AlAs (zinc blende): determination of the biaxial strain in the (111) plane that yields a specified density

The aim is to find the biaxial strain in the (111) plane at which the density of AlAs (zinc blende) reaches 3.688 g/cm³, within 0.010 g/cm³. This is determined by calculations with PET-MAD-S 1.6+D3(BJ) in UPET 0.3.1. Of all conceivable settings, runs are possible only at -2, -1, 0, +1 and +2 %.

The search was started at 0 %, where a value of 3.747 g/cm³ was obtained. As the result is too high and stretching a crystal usually lowers its density, the search was moved accordingly. With +2 %, 3.634 g/cm³ was obtained.

From a straight line through the last two points, the target is expected at approximately +1.0 %, so the nearest available setting, +1 %, was used next, giving 3.689 g/cm³. The target of 3.688 g/cm³ is thereby met within the tolerance, and the search was stopped.